Finding the biaxial strain in the (001) plane that gives In8AsP7 (Fmm2) a target mean nearest-neighbour distance

The question is at which biaxial strain in the (001) plane the mean nearest-neighbour distance of In8AsP7 (Fmm2) reaches 2.557 Å, within 0.001 Å. This is answered by calculations with PBEsol in Quantum ESPRESSO. Calculations can be carried out at -1, 0, +1 and +2 % only.

Starting at 0 %, the result is 2.550 Å.

The value so far is too low. Since stretching a crystal usually moves its atoms apart, the next run uses +1 %, which gives 2.557 Å.

The target of 2.557 Å is thus met within tolerance, and the search stops here.